## Control of electron affinity in GeSe (Pnma) by number of layers

The task is to find the number of layers at which GeSe (Pnma) has an electron affinity of 3.854 eV, to within 0.020 eV. Calculations with rev-vdW-DF2, run in VASP 6.6.1, are used for this. Runs can be carried out at 1, 2, 3 and 4 layers, and at no other setting.

At 1 layer, the starting point, the result is 3.538 eV. An extreme setting was used first, and the value it produced is below the target. Because no setting lies further out, the search proceeds inward to 2 layers, which gives 3.700 eV. The direction was right, but the value is still short of the target. A run further along, at 3 layers, gives 3.845 eV. The result lies within the tolerance of the target value, and the search stops after three runs.